Which of these 14 sheets that contain hafnium reaches a work function of 5.22 eV, to within 0.05 eV? Candidates were calculated one by one, PBE+D3(BJ) in VASP. The table lists the mean nearest-neighbour distance for each candidate, from previous calculations.

| candidate | form | mean nearest-neighbour distance (Å) |
|---|---|---|
| HfVS4 | single layer | 2.4181 |
| ZrHfNbTe6 | single layer | 2.8423 |
| ZrHfSe6 | 2 layers | 2.5740 |
| Hf2VSe6 | 2 layers | 2.5840 |
| HfTeS | turned 180°, S over Hf | 2.6615 |
| HfTe3 | 2 layers | 2.8882 |
| HfTaTe4 | 2 layers | 2.8156 |
| HfTiSe3S | 2 layers | 2.5284 |
| Hf3TaSe7S | 2 layers | 2.5852 |
| HfTiTe2Se2 | single layer | 2.6632 |
| HfMoS4 | single layer | 2.4481 |
| ZrHfTeSe3 | 2 layers | 2.6997 |
| Hf2Te2SeS | single layer | 2.6701 |
| HfTiTe10 | 2 layers | 2.8620 |

Among sheets that contain hafnium, a larger mean nearest-neighbour distance has mostly gone with a smaller work function in earlier results, so the search uses that.

1. The first run, for Hf2VSe6, gives 5.43 eV.
2. Too high, so next a crystal with a larger mean nearest-neighbour distance: HfTeS (2.6615 Å), which gives 5.24 eV.

That is close enough to 5.22 eV to be within the tolerance, so this crystal is the one sought.